We're looking through 13 crystals that contain zirconium for an effective electron mass of 0.52 mₑ, with a tolerance of 0.02 mₑ. The effective electron mass of each candidate is calculated with rSCAN in VASP 6.6.1 as we go. One thing to keep in mind is that the structures were relaxed beforehand with a different method, PBE. From earlier calculations we already know the band gap of each candidate:

```
candidate           structure  band gap (eV)
ZrTi3O8                 P-4m2            2.4
Mg2ZrTiO6              P4/mmm            1.7
Sr2ZrPbO6              P4/mmm            2.0
Mg2ZrTiO6                Amm2            3.5
ZrHf2SnO8                Pmm2            2.9
ZrTiS4                  P-4m2            0.5
PbZrO3       cubic perovskite            2.8
SrCaZr2O6              P4/mmm            3.8
Ca2ZrPbO6              P4/mmm            2.3
ZrHf2TiO8                Pmm2            2.7
ZrSiGe3SnN8                Pm            1.8
ZrTiSn2O6                Amm2            1.8
ZrHf3O8                 P-4m2            4.6
```

We can lean on earlier results here. For crystals that contain zirconium, a larger band gap mostly comes with a larger effective electron mass. The first candidate is ZrTiS4, and it gives 0.19 mₑ. Below the target. Next is Mg2ZrTiO6 (P4/mmm), whose band gap is larger at 1.7 eV, giving 0.32 mₑ. Taking a straight line through the last two results, the target lands at a band gap near 3.5 eV, so we try Mg2ZrTiO6 (Amm2), at 3.5 eV, and get 0.52 mₑ. Here we have it: this crystal is the one we wanted.